## Setting pressure to reach a given density in Mg (hcp)

Task: find the pressure at which the density of Mg (hcp) reaches 1.851 g/cm³, within 0.010 g/cm³. Calculations with revTPSS in VASP 6.6.1. Runs are available only at 0, 1.5, 3 and 6 GPa.

Start at 6 GPa. Result: 2.018 g/cm³. Because pressure raises the density, a value that is too high calls for a step toward 1.5 GPa. Run at 1.5 GPa: 1.849 g/cm³.

This is within the tolerance around the target of 1.851 g/cm³, so the search ends here after two runs. For reference: 1.851 g/cm³ exactly at about 1.55 GPa (interpolated).